To find the biaxial strain in the (0001) plane that brings the band gap of GaIn3Se3S (P3m1) to 0.445 eV (within 0.020 eV), I ran a series of PBE+D3(BJ) calculations in CP2K 2026.2. Runs are only possible at -1, -0.5, 0, +0.5 and +1 %, so I'll stick to those.

My first run was at +1 %, which gives 0.273 eV.

A run at one limit of the range gave a value that is too low. The search can only move inward from there. Next comes 0 %, with a result of 0.446 eV.

That falls inside the tolerance, and the search took two runs in total.